The task is to find which of 9 crystals of three elements has a bulk modulus of 60.57 GPa, within 1.00 GPa. The bulk modulus is calculated for one candidate at a time, with Stillinger-Weber in LAMMPS. Earlier calculations provide the volume per atom for each of the candidates, which we collect in the table below.

<table>
<tr><th>candidate</th><th>structure</th><th>volume per atom (Å³)</th></tr>
<tr><td>Zn2HgS3</td><td>I-4m2</td><td>21.46</td></tr>
<tr><td>Hg5SeS4</td><td>Imm2</td><td>25.68</td></tr>
<tr><td>Zn5Te2Se3</td><td>Imm2</td><td>25.03</td></tr>
<tr><td>Cd4HgSe5</td><td>I-4m2</td><td>27.77</td></tr>
<tr><td>Zn2CdTe3</td><td>Cmc2_1</td><td>30.15</td></tr>
<tr><td>Cd10Se9S</td><td>Cm</td><td>27.39</td></tr>
<tr><td>CdHg2Te3</td><td>C222</td><td>33.79</td></tr>
<tr><td>Hg4Se3S</td><td>P-4m2</td><td>27.35</td></tr>
<tr><td>Zn2SeS</td><td>Cm</td><td>21.45</td></tr>
</table>

For crystals of three elements, earlier results indicate that the volume per atom and the bulk modulus mostly move in opposite directions, with a larger volume per atom going with a lower bulk modulus. We let this guide the search.

The first candidate is Cd4HgSe5, whose bulk modulus comes out at 53.14 GPa. That is too low, so the next candidate should have a smaller volume per atom: Hg5SeS4, with 25.68 Å³, which gives 64.83 GPa. The linear estimate from the last two results is a volume per atom of roughly 26.44 Å³. Among those left, Hg4Se3S, at 27.35 Å³, is nearest, and its calculation gives 55.30 GPa. After three runs, the search stops without finding the crystal it was meant to find. The rule behind the search and the values obtained so far place the wanted volume per atom between 25.68 Å³ and 27.35 Å³, but no remaining candidate has a volume per atom in that range. Of the crystals computed, Hg5SeS4 came closest, with 64.83 GPa.